Among 13 crystals with the rock-salt structure, a crystal with a density of 3.7 g/cm³ within 0.5 g/cm³ is sought. The density is obtained for one candidate after another from PBEsol+D4 calculations in the unnamed code.

Known values of the mean atomic mass for the candidates are as follows.

```
candidate  mean atomic mass (u)
PbSe                        143
SrO                          52
LaTe                        133
LaSe                        109
LaP                          85
TaN                          97
ScS                          39
LaSb                        130
ZrS                          62
LiCl                         21
LaS                          85
WC                           98
MgS                          28
```

The selection relies on a trend seen in earlier results for crystals with the rock-salt structure: those with a higher mean atomic mass mostly have a higher density. For WC, the first candidate, the calculated density is 16.0 g/cm³. With the result too high, a candidate with a lower mean atomic mass is selected, namely LiCl at 21 u. It yields 2.2 g/cm³. A straight line through the last two results puts the target at a mean atomic mass of about 29 u. Of the remaining candidates, MgS comes nearest (28 u), and it gives 2.7 g/cm³. With the result too low, a candidate with a higher mean atomic mass is selected, namely ScS at 39 u. It yields 3.8 g/cm³. This is the crystal in question, and no further candidates are examined.